Goal: find among 14 crystals of three elements one with a Debye temperature of 414 K within 10 K. Candidates are calculated one after another using SevenNet-l3i5 in SevenNet 0.13.0. Earlier calculations give the volume per atom for every candidate. These values are listed here.

```
candidate,volume per atom (Å³)
Pd3Bi2O2 (R-3m),18.986
Ni3PtAs8 (R-3),16.773
Fe2Si3Ge (I4mm),12.991
ScTaO4 (P-1),11.229
Pd4Si3Ge (Pm),15.534
CaGaO (P4/nmm),16.173
Zr3InN4 (Pm-3m),12.560
LiBiO2 (R-3m),13.759
SnSiO4 (Cmmm),10.147
Si3Ge5Sn2 (I-4m2),24.588
HfWO4 (Pc),11.744
Fe2CoPt (Pmmm),12.432
VMn3N (Pm-3m),10.169
Zn2PCl (P-6m2),21.364
```

Earlier results for crystals of three elements show a trend. Those with a larger volume per atom mostly have a lower Debye temperature. This guides the choice of the next candidate.

The search starts with LiBiO2, which gives 215 K.

Too low. So the next pick has a smaller volume per atom. SnSiO4, with 10.147 Å³, gives 704 K.

The two latest results on a straight line point to a volume per atom near 12.289 Å³. Of the remaining crystals, Fe2CoPt is closest, with 12.432 Å³. It gives 387 K.

The result is below the target. HfWO4 has a smaller volume per atom (11.744 Å³) and is tried next. It gives 391 K.

The value is too low, so the search moves to a smaller volume per atom. ScTaO4 has 11.229 Å³, and its result is 498 K.

Search ended without a match. From the results so far and the search rule, the wanted crystal should have a volume per atom between 11.229 Å³ and 11.744 Å³. No untried candidate has a volume per atom in that range. Closest result: HfWO4, at 391 K.